This section determines the pressure at which SrCaTiSnO6 (Pmmm) attains a density of 5.332 g/cm³, within 0.010 g/cm³, using PET-OMAD-S+D3(BJ) calculations carried out in UPET 0.3.1. Calculations are available at 0, 2.5, 5, 7.5 and 10 GPa and at no other settings.

At 5 GPa, the starting point, the result is 5.482 g/cm³. The value so far is too high. Since pressure raises the density, the next setting is 2.5 GPa, which gives 5.411 g/cm³. Fitting a straight line to the last two runs gives an estimate of about −0.3 GPa for the target. With 0 GPa as the nearest available setting, the result is 5.337 g/cm³. That is close enough to the target of 5.332 g/cm³, so no further run is needed.

All runs described above are collected in the following table, in the order in which they were carried out.

```json
[
  {"pressure (GPa)": 5, "density (g/cm³)": 5.482},
  {"pressure (GPa)": 2.5, "density (g/cm³)": 5.411},
  {"pressure (GPa)": 0, "density (g/cm³)": 5.337}
]
```